The question here is at which biaxial strain in the (10-10) plane the band gap of SiC (wurtzite) reaches 2.014 eV, to within 0.020 eV. We answer it with PBEsol calculations in Quantum ESPRESSO 7.5. Keep in mind that the search is limited to the settings 0, +1.5, +3 and +4.5 %, because runs can only be carried out at these.

Our first calculation is at 0 %. The result is 2.122 eV. With the starting setting at one extreme and its result too high, the remaining options all lay in one direction. Following that direction, +3 % was run next and gave 1.931 eV. Drawing a straight line through the last two results, we expect the target near +1.7 %. We take the closest setting we can, +1.5 %, and get 2.016 eV. That is close enough to the target of 2.014 eV, and no further runs were needed. In total the search took three runs.